At what biaxial strain in the (001) plane does the in-plane stress of Mg2ZnCdO4 (P4/mmm) come to 3.53 GPa, within 0.80 GPa? Calculations with PBEsol in VASP 6.6.1 answer this. The available settings are limited to -3, -1.5, +1.5 and +3 %.

At +3 %, the first calculation yields 6.53 GPa. Our current value is too high, and more stretching needs more tensile stress. The search therefore moves to -1.5 %, which gives -4.50 GPa. A straight line through the last two runs reaches the target at about +1.8 %. The nearest setting available is +1.5 %, which gives 3.64 GPa. The result is close enough to the target, so we are done after three runs.